**Finding the biaxial strain in the (001) plane that gives MnCoNi6 (C2/m) the wanted strain normal to the plane**

For MnCoNi6 (C2/m), we want the biaxial strain in the (001) plane at which its strain normal to the plane equals -0.72 % within 0.09 %. Runs with PBE in VASP settle this. The settings available for the runs were -1, -0.5, +0.5 and +1 %, and no others.

We start at -0.5 %, which gives 0.47 %.

The value so far is too high. Since a crystal that is stretched in a plane usually gets thinner across it, the next setting should lie on the side that corrects this, so we try +1 %, which gives -0.93 %.

The runs at -0.5 % and +1 % lie on either side of the target, so we go to +0.5 % between them, which gives -0.47 %.

The results for +0.5 % and +1 %, two neighbouring settings, bracket the target of -0.72 %, but each lies outside the tolerance. The nearest is the one for +1 %, which gives -0.93 %. A straight line between the two results crosses the target at about +0.77 %.